### Share of Ni replaced by Pt as a route to a target maximum lasting d-shell moment in FeNi3 (Cu3Au type)

For FeNi3 (Cu3Au type), the aim is a maximum lasting d-shell moment of 2.708 μB, within 0.020 μB, and the share of Ni replaced by Pt needed for it is sought through calculations with PBEsol+DMFT in w2dynamics 1.1.5 on the bands of Quantum ESPRESSO 7.5. All structures had first been relaxed with r2SCAN. The calculations assume a paramagnet at 600 K. Runs could be performed at 0, 33.3, 66.7, 83.3 and 100 % and at no other settings.

The search begins at 66.7 %, which gives 2.815 μB.

With the result too high and no direction yet known, a second run is made at 100 %, giving 2.920 μB.

Drawing a straight line through the last two results puts the target near 33 %, so the next run is at 33.3 %, the closest setting available. It gives 2.699 μB.

Since this is within the tolerance of the target value, the search was complete after three runs.